Here it is shown how one of 12 crystals of space group R-3m can be found with a volume per atom within 0.6 Å³ of 16.0 Å³. Each calculation is made with PET-OMAD-S in UPET and covers a single candidate.

The mean atomic mass of each candidate is already known and is listed in the following table.

| candidate | mean atomic mass (u) |
|---|---|
| Ca4Cu2PbBi | 87.95 |
| Rb4HgP2 | 86.34 |
| TaNbSi2 | 82.51 |
| Sc2InBN4 | 33.95 |
| ScAuO2 | 68.48 |
| Ca4Ag2PbBi | 99.03 |
| Nb5C2N3 | 53.06 |
| W2Mo3 | 131.11 |
| Ta2C | 124.64 |
| Hf3Si3N8 | 52.27 |
| LaY4N5 | 56.46 |
| Ca4Au2PbBi | 121.30 |

Earlier results for crystals of space group R-3m show that those with a higher mean atomic mass mostly have a larger volume per atom. This is used to guide the choice of the next candidate.

1. A value of 10.7 Å³ is obtained for Hf3Si3N8, the first candidate.
2. The value is too low. The next candidate is therefore ScAuO2, whose mean atomic mass of 68.48 u is higher, and 13.5 Å³ is found for it.
3. By a linear estimate through the last two points, a mean atomic mass of about 82.95 u would be needed. Of the candidates not yet calculated, TaNbSi2 comes nearest, at 82.51 u, and its result is 16.6 Å³.

This crystal is therefore the one that was looked for, and the search is complete.